For MoSe2 (single layer), the question was at which biaxial strain in its plane its mean nearest-neighbour distance would equal 2.5411 Å, to within 0.0007 Å. Runs with PBE in ABINIT 10.8.3 were made to answer it. Runs could be performed only at -1, -0.5, 0, +0.5 and +1 %.

The first value obtained, at 0 %, was 2.5426 Å. Because stretching a crystal usually moves its atoms apart, and the value obtained so far was too high, the appropriate next setting was -1 %. It gave 2.5359 Å. The runs at -1 % and 0 % lay on either side of the target, so -0.5 % was tried next. The result was 2.5392 Å. Although the target of 2.5411 Å fell between the results for the neighbouring settings -0.5 % and 0 %, both missed it by more than the tolerance. The best of them was 0 %, which gave 2.5426 Å. A linear estimate put the target at about -0.22 %.